The task is to find the strain along [100] under uniaxial stress that gives TaWO4 (P-42_1m) a transverse strain of 1.197 % within 0.100 %. Each run is a PBEsol calculation in VASP. Calculations can only be done at -3, -1.5, +1.5 and +3 %.

Starting at +1.5 %, the result is −0.632 %. So far the value is too low. The next setting follows from the fact that a crystal that is stretched in one direction usually shrinks across it, which points to −1.5 %. Its result is 0.618 %.

From the last two runs, a linear estimate lands at about −2.9 %. At −3 %, the closest setting available, the result is 1.230 %. This is close enough to 1.197 %, and the search ends after three runs.

All runs mentioned so far are collected below in the order they were run.

```
strain (%)  transverse strain (%)
1.5                        −0.632
−1.5                        0.618
−3                          1.230
```